For TaNb2VO10 (Pm), the task is to find the strain along [100] under uniaxial stress at which the uniaxial stress comes to -2.59 GPa, give or take 0.20 GPa. The runs were done with PBE+D3(BJ) in VASP. Keep in mind that we can only run the calculations at -1.5, -0.75, +0.75 and +1.5 %, so the answer has to be one of those settings.

The first run, at -0.75 %, gives -1.26 GPa. The current result is too high, and more stretching needs more tensile stress. Putting those two together, the next setting to try was -1.5 %. It gave -2.54 GPa. This is close enough to the target of -2.59 GPa, and the search ends after two runs.